**Screening crystals that contain indium by band gap**

Which of 15 crystals that contain indium has a band gap of 1.087 eV, within 0.050 eV? The band gap is calculated one candidate at a time with WC in FLEUR MaX-R8.1. Structures were taken from an earlier relaxation with r2SCAN. Known values of the mean atomic mass for all candidates:

| candidate | structure | mean atomic mass (u) |
|---|---|---|
| InAg | C2/m | 111.34 |
| GaIn3N4 | R-3m | 58.78 |
| AlIn5N6 | P31m | 57.09 |
| ScInN2 | C2/m | 46.95 |
| In4Cu7Au | P2/m | 91.76 |
| Sc2InN3 | I4/mmm | 41.13 |
| Mg3In | P6_3/mmc | 46.93 |
| Sc3AlInN5 | Cm | 34.67 |
| In2Ag9Au | Cmmm | 116.45 |
| Al2GaInS6 | R3 | 43.09 |
| Sc3AlIn2N6 | C2/m | 39.63 |
| AlInFe4B4 | Cmmm | 40.84 |
| YSc2InN4 | P2/m | 43.71 |
| InNi3 | I4/mmm | 72.72 |
| InCuAu2Sn4 | P2/m | 130.89 |

Earlier results for crystals that contain indium show that those with a higher mean atomic mass mostly have a smaller band gap. This guides the choice. The search begins with Sc2InN3. The calculated band gap is 0.516 eV. The value is below the target, so we pick a lower mean atomic mass. Sc3AlInN5 has 34.67 u and gives 1.100 eV. This meets the target of 1.087 eV. The search ends here.